The target is a mean nearest-neighbour distance of 2.042 Å for ScTaPb2O6 (Pmm2), with a tolerance of 0.001 Å. The setting varied is biaxial strain in the (001) plane, and each point is calculated with PBEsol in ABINIT 10.8.3. The accessible settings are limited to -1, -0.5, 0, +0.5 and +1 %.

We start at 0 % and obtain 2.046 Å. The search moves to -0.5 %, because the value is too high and stretching a crystal usually moves its atoms apart. The result there is 2.042 Å. This meets the target within the tolerance, which ends the search.